We seek a crystal among 16 crystals that contain aluminium with a minimum direct gap of 1.345 eV, within 0.080 eV. The minimum direct gap is computed for one candidate at a time. The calculations use r2SCAN in VASP 6.6.1. A separate relaxation with PBEsol gave the crystal structures. Below, each candidate appears with its known mean atomic mass.

| candidate | structure | mean atomic mass (u) |
|---|---|---|
| AlGa4As5 | Imm2 | 68.0 |
| ScAlBi2O6 | C2/m | 58.6 |
| AlInO3 | R3c | 38.0 |
| ZrAl2PbO6 | P4/mmm | 44.8 |
| LiAlS2 | R3m | 24.5 |
| YAlN2 | P-4m2 | 36.0 |
| Al5InP6 | Cm | 36.3 |
| AlGa4P5 | R3m | 46.1 |
| AlGaIn2Se6 | Cm | 80.0 |
| Al5InAs4P2 | Pmm2 | 50.9 |
| ScAl2InN4 | R3m | 33.7 |
| Sc2AlN3 | P-3m1 | 26.5 |
| Al3AsP2 | Imm2 | 36.3 |
| Al3InAs2P2 | R3m | 50.9 |
| AlInSbAs | P3m1 | 84.6 |
| AlGa4As4P | R3m | 63.7 |

Among crystals that contain aluminium, a higher mean atomic mass mostly goes with a smaller minimum direct gap. Earlier results show this. We use it to pick the next candidate. The first candidate is AlGa4As5. Its minimum direct gap comes out as 1.153 eV. This is too low. So a crystal with a lower mean atomic mass comes next. That is AlGa4As4P, with a mean atomic mass of 63.7 u. It gives 1.308 eV. This crystal meets the target of 1.345 eV. The search stops here.